**Locating a target mean nearest-neighbour distance among crystals with the rock-salt structure**

To identify which of 8 crystals with the rock-salt structure reaches a mean nearest-neighbour distance of 3.23 Å, within 0.02 Å, the candidates are calculated in turn with r2SCAN+rVV10 in the unnamed plane-wave code. For every candidate, the mean atomic mass is already available, as listed below.

```
candidate,mean atomic mass (u)
GaN,42
SnTe,123
GaP,50
GaBi,139
PbS,120
GaSb,96
PbTe,167
GaAs,72
```

It is known from earlier results for crystals with the rock-salt structure that the mean nearest-neighbour distance is mostly larger when the mean atomic mass is higher. The search is directed accordingly.

A mean nearest-neighbour distance of 2.95 Å is obtained for the first candidate, GaBi. This is too low, so a crystal with a higher mean atomic mass is taken next: PbTe, with 167 u. It gives 3.24 Å. This crystal is therefore the one sought, and the search is ended.